Pressure needed to reach a target volume per atom in LaVO4 (I4_1/amd)

We look for the pressure at which the volume per atom of LaVO4 (I4_1/amd) equals 14.47 Å³, allowing a tolerance of 0.02 Å³. The answer comes from calculations with LDA in CP2K. The data set covers the settings 0, 1.5, 3 and 4.5 GPa and no others.

We begin at 3 GPa, where the calculation gives 14.32 Å³. The value so far is too low. Since pressure lowers the volume per atom, the next setting to try is 1.5 GPa, which gives 14.48 Å³. This meets the target within the tolerance, and the search stops after two runs. Exactly 14.47 Å³ would lie at about 1.59 GPa, according to an interpolation between the runs.